One at a time, 15 crystals with the zinc-blende structure are calculated with HSE06 in VASP 6.6.1 until one reaches a band gap of 1.1 eV, within 0.1 eV. For each candidate, the volume per atom from earlier calculations is as follows:

```
candidate  volume per atom (Å³)
ZnS                      19.901
CdSe                     29.046
HgTe                     35.413
CdTe                     35.330
PbSe                     40.233
BeSe                     17.008
SiGe                     21.344
CuS                      17.418
InSb                     35.017
GaAs                     22.856
AlSb                     29.373
TaGe                     24.570
GaP                      20.342
GaN                      11.368
BeTe                     22.285
```

Among crystals with the zinc-blende structure, earlier results link a larger volume per atom to a smaller band gap in most cases. The search uses this.

Candidate one is BeSe, at 3.5 eV. Above the target. Next is CdTe, whose volume per atom is larger at 35.330 Å³, giving 1.5 eV. Linear estimate: a volume per atom of about 38.994 Å³. Nearest remaining candidate: PbSe, at 40.233 Å³, giving 1.1 eV. The search ends here. This crystal meets the target of 1.1 eV.